# Data on crystals of space group Imm2: selection by minimum direct gap

Among 9 crystals of space group Imm2, a crystal with a minimum direct gap of 3.6 eV, within 0.2 eV, is sought. Calculations with GLLB-SC in GPAW are carried out for one candidate after another. The structures used here were obtained beforehand by relaxation with PBE.

Below, the mean atomic mass, already known for every candidate, is listed.

| candidate | mean atomic mass (u) |
|---|---|
| Zn2CdSeS2 | 64.4 |
| SiGe5 | 65.2 |
| SrZrAl2O6 | 32.9 |
| BeCd2Se2S | 70.6 |
| HfTi2GeO8 | 39.6 |
| ZnCdHgTe3 | 126.9 |
| MgZnPbS3 | 65.5 |
| ScPb2SbO6 | 67.7 |
| Cd2HgSeS2 | 94.8 |

Among crystals of space group Imm2, a higher mean atomic mass has mostly been found together with a smaller minimum direct gap in earlier results, and the selection was guided accordingly.

The search begins with Cd2HgSeS2, which gives 0.9 eV. Since the value is too low, a candidate with a lower mean atomic mass is chosen. Zn2CdSeS2 (64.4 u) gives 2.2 eV. With the result too low, HfTi2GeO8 is taken next, as its mean atomic mass of 39.6 u is lower. It gives 3.5 eV. The target of 3.6 eV is matched within the tolerance by this crystal, and the search was closed after three runs.